## Data on crystals that contain aluminium: selection by band gap

A crystal with a band gap of 5.469 eV, to within 0.200 eV, is to be found among 10 crystals that contain aluminium. Each candidate is calculated in turn with HSEsol in VASP 6.6.1. Prior to these calculations, all structures were relaxed with PBEsol. The mean atomic mass of each candidate is already known and is listed below.

```json
[
  {"candidate": "AlBSbAs (P3m1)", "mean atomic mass (u)": 58.6},
  {"candidate": "AlFeBi2O6 (R-3)", "mean atomic mass (u)": 59.7},
  {"candidate": "Al5InAg6O12 (P-31m)", "mean atomic mass (u)": 45.4},
  {"candidate": "Al5SbAs4 (I-4m2)", "mean atomic mass (u)": 55.6},
  {"candidate": "AlIn4Sb2P3 (Cm)", "mean atomic mass (u)": 82.3},
  {"candidate": "TaAlO4 (P-4m2)", "mean atomic mass (u)": 45.3},
  {"candidate": "Na3LiAl4O8 (C2)", "mean atomic mass (u)": 19.5},
  {"candidate": "ScAlO3 (R3c)", "mean atomic mass (u)": 24.0},
  {"candidate": "AlGaB2N4 (P3m1)", "mean atomic mass (u)": 21.8},
  {"candidate": "ScAl2In3N6 (Cm)", "mean atomic mass (u)": 44.0}
]
```

The choice was guided by earlier results for crystals that contain aluminium, in which the band gap is mostly smaller where the mean atomic mass is higher.

1. The calculation for the first candidate, Al5SbAs4, yields 1.757 eV.
2. With the result too low, AlGaB2N4 is taken next, as its mean atomic mass of 21.8 u is lower. It gives 4.831 eV.
3. Since the value is too low, a candidate with a lower mean atomic mass is chosen. Na3LiAl4O8 (19.5 u) gives 5.488 eV.

The target 5.469 eV is thereby met, so this crystal was taken as the one looked for.